At what strain along [0001] under uniaxial stress does the band gap of Mg4SiSnO8 (P3m1) reach 2.846 eV, within 0.004 eV? We answer this with PBEsol calculations in ABINIT. Runs are limited to 0, +0.5, +1 and +1.5 %, and no intermediate settings are available.

At 0 %, the starting point, the result is 2.937 eV. A value that is too high at the outermost setting leaves only one direction for the search. The next run therefore used +1 %, and the value obtained was 2.879 eV. Drawing a straight line through the two most recent points gives about +1.57 % for the target. The closest setting we can use is +1.5 %, and it yields 2.848 eV. The deviation from the target is now within the tolerance. In all, three runs were made.